At what strain along [111] under uniaxial stress does BP (zinc blende) reach a mean nearest-neighbour distance of 1.9449 Å, to within 0.0020 Å? Calculations with GFN1-xTB in tblite can settle this. The settings available are -3, -2, -1 and 0 %. No other values can be run.

Starting at 0 %, the run gives 1.9810 Å.

At this point the result is too high. The physics helps here: stretching a crystal usually moves its atoms apart. So −2 % is the sensible next step, and it returns 1.9562 Å.

The linear estimate through the last two runs is about −2.9 %. Running the nearest setting, −3 %, gives 1.9447 Å.

That meets the target within the tolerance, and the search ends here.